We look for the biaxial strain in the (001) plane that gives Hf2Ni3Si4 (Cmce) a mean nearest-neighbour distance of 2.4348 Å, within 0.0002 Å, using optB88-vdW calculations in CP2K. The available runs cover 0, +1, +2 and +3 % and nothing in between.

The first run, at 0 %, gives 2.4245 Å. The value so far is too low. Since stretching a crystal usually moves its atoms apart, the next setting to try is +2 %, which gives 2.4344 Å. The direction was right, but the step was too short. A run at +3 %, further along, yields 2.4349 Å. With the target reached within the tolerance, no further runs are needed. In total the search took three runs. Between the runs, interpolation puts the exact value of 2.4348 Å at about +2.80 %.

The table below lists every run described above, in the order in which it was made.

| strain (%) | mean nearest-neighbour distance (Å) |
|---|---|
| 0 | 2.4245 |
| 2 | 2.4344 |
| 3 | 2.4349 |